Target: a density of 8.55 g/cm³ for TiWSn4 (Fdd2), within 0.03 g/cm³. Variable: biaxial strain in the (001) plane. Method: PBE in CP2K 2026.2. Runs are possible only at the following settings: 0, +1.5, +3 and +4.5 %.

The first run, at +1.5 %, gives 8.71 g/cm³.

With the result too high, the search turns to the side indicated by physics: stretching a crystal usually lowers its density. Accordingly, +3 % is run next and returns 8.54 g/cm³.

That lies within the tolerance, so no further run is needed. Total: two runs.

Between the runs, the interpolated setting for exactly 8.55 g/cm³ is about +2.91 %.